We want to find the biaxial strain in the (0001) plane that brings the volume per atom of Al (P6_3/mmc) to 16.50 Å³, within 0.02 Å³. The volume per atom is calculated with r2SCAN, using GPAW. The available settings are limited to 0, +1, +2 and +3 %, and no runs are possible between or beyond them.

Starting at 0 %, the calculation gives 15.99 Å³.

The value so far is too low. Since stretching a crystal usually gives it more volume, the next run moves to +2 %, which gives 16.35 Å³.

Drawing a straight line through the last two results gives about +2.8 % for the target. The closest setting that can be run is +3 %. It gives 16.49 Å³.

With this result inside the tolerance, the search for 16.50 Å³ is complete after three runs.